To establish the strain along [110] under uniaxial stress at which the uniaxial stress of KVCuN2 (P-4m2) equaled 1.18 GPa to within 0.30 GPa, a series of SevenNet-0 calculations was run in SevenNet. Only the settings -2, -1, +1 and +2 % were available for the calculations.

The search began at -1 %, which gave -1.38 GPa. Because more stretching needs more tensile stress and the last result was too low, the search proceeded to +1 %. This run gave 1.29 GPa. This value fell within the tolerance, so the search was concluded after two runs.